Which biaxial strain in the (001) plane gives Al2SbAs (P-4m2) a density of 3.893 g/cm³? We accept any result within 0.005 g/cm³. To find out, we run PBEsol calculations in VASP. Only the following settings can be chosen for a run: 0, +1, +2 and +3 %.

Our starting point is +2 %. There the calculation gives 3.927 g/cm³.
The current value is too high. Here the physics helps, since stretching a crystal usually lowers its density. The next setting is therefore +3 %. It gives 3.894 g/cm³.
The result is close enough to the target of 3.893 g/cm³. We can stop the search now.